### Screening crystals of space group Cmcm by Young's modulus

This part looks for a crystal among 13 crystals of space group Cmcm whose Young's modulus is 213.7 GPa, with a tolerance of 10.0 GPa. Candidates are calculated one after the other with PET-MAD-S 1.6, using UPET.

For each candidate, the mean nearest-neighbour distance has been calculated before, and the values are given in the table below.

| candidate | mean nearest-neighbour distance (Å) |
|---|---|
| Na2AgAs | 2.7849 |
| TaSbO5 | 1.8888 |
| WSiGe | 2.6251 |
| Ti3TaZn2Si2 | 2.6546 |
| HfTa2C3 | 2.2362 |
| LiAgPdH2 | 1.8428 |
| YIn2N3 | 2.2018 |
| Zr2HfCN2 | 2.2765 |
| CsYZnTe3 | 2.9305 |
| HfTiCu2Ge2 | 2.5619 |
| RbPbI3 | 3.3243 |
| GaSb | 2.7594 |
| TlCdI3 | 3.0972 |

For crystals of space group Cmcm, previous calculations suggest that a larger mean nearest-neighbour distance usually goes together with a smaller value of the Young's modulus. The search made use of this trend.

1. The first candidate is Na2AgAs, and its Young's modulus comes out as 42.9 GPa.
2. The value is too low. The next choice is therefore YIn2N3, which has a smaller mean nearest-neighbour distance of 2.2018 Å, and its result is 152.9 GPa.
3. The last two results give a straight line. The target lies at a mean nearest-neighbour distance of about 1.8795 Å. Of the candidates left, TaSbO5 is closest (1.8888 Å). It gives 220.2 GPa.

With this value inside the tolerance, this crystal is the one that was looked for.